Using PBEsol in CP2K 2026.2, we calculated the density of states near the Fermi level for one candidate at a time in order to find which of 12 crystals that contain scandium reaches 0.545 states/eV per atom within 0.030 states/eV per atom. The table below gives the mean nearest-neighbour distance of every candidate as known from previous calculations.

| candidate | structure | mean nearest-neighbour distance (Å) |
|---|---|---|
| ScNbO2 | R-3m | 2.1761 |
| Sc2AgAu | Heusler | 2.9095 |
| ScTe | rock salt | 2.9097 |
| Sc4ZnPt | C2/m | 2.8033 |
| ScPb2PS6 | Fm-3m | 2.4904 |
| Sc6NiTe2 | P-62m | 2.8255 |
| Sc3InB | Pm-3m | 2.5113 |
| ScS | rock salt | 2.5737 |
| Sc2Pd2Pb | P4/mbm | 2.8192 |
| Sc2GeTe2Se2 | R-3m | 2.6797 |
| ScNbSi4 | I4/mmm | 2.5980 |
| ScNi | CsCl type | 2.7007 |

Earlier data for crystals that contain scandium suggest that the mean nearest-neighbour distance and the density of states near the Fermi level vary together: where the mean nearest-neighbour distance is larger, the density of states near the Fermi level is mostly higher as well. The choice of candidates followed this pattern. The search started with ScNbO2, yielding 0.351 states/eV per atom. Since the value was too low, ScPb2PS6 was calculated next, its mean nearest-neighbour distance of 2.4904 Å being larger. The result was 0.498 states/eV per atom. Joining the last two results by a straight line gives a mean nearest-neighbour distance of approximately 2.5909 Å for the target. The candidate nearest to this, ScNbSi4 (2.5980 Å), returned 0.545 states/eV per atom. This crystal thus satisfies the target of 0.545 states/eV per atom and concludes the search.